Screening crystals of space group Imm2 for a target Debye temperature

The aim here is to find which of 14 crystals of space group Imm2 has a Debye temperature of 512.6 K within 10.0 K, calculating the Debye temperature with SevenNet-l3i5 in SevenNet 0.13.0 for one candidate at a time. Previous calculations supply the volume per atom for all candidates, listed in the table that follows.

```json
[
  {"candidate": "CdHg4S5", "volume per atom (Å³)": 26.96},
  {"candidate": "AlGaCu2O4", "volume per atom (Å³)": 10.77},
  {"candidate": "ZrSi2Ge2C", "volume per atom (Å³)": 18.82},
  {"candidate": "AlB2P3", "volume per atom (Å³)": 13.81},
  {"candidate": "Ag7AuSn", "volume per atom (Å³)": 18.71},
  {"candidate": "Mg5TeSe2S2", "volume per atom (Å³)": 26.54},
  {"candidate": "Hf2SiSnO8", "volume per atom (Å³)": 11.48},
  {"candidate": "SrCaHf2O6", "volume per atom (Å³)": 13.50},
  {"candidate": "CdHg4Te5", "volume per atom (Å³)": 36.84},
  {"candidate": "CoCu3Ag", "volume per atom (Å³)": 13.07},
  {"candidate": "AlGa2P2N", "volume per atom (Å³)": 16.87},
  {"candidate": "CdHg4Se5", "volume per atom (Å³)": 30.72},
  {"candidate": "ZrHfNb2VN5", "volume per atom (Å³)": 10.99},
  {"candidate": "Cd7Te2Se2S3", "volume per atom (Å³)": 29.85}
]
```

Among crystals of space group Imm2, a larger volume per atom has mostly gone along with a lower Debye temperature in earlier results, which served as a guide in this search.

1. The search begins with SrCaHf2O6, which gives a Debye temperature of 483.7 K.
2. As the result falls short of the target, Hf2SiSnO8, with a smaller volume per atom of 11.48 Å³, is calculated next and gives 515.5 K.

At 515.5 K, the result for Hf2SiSnO8 meets the target of 512.6 K, which ends the search after two runs.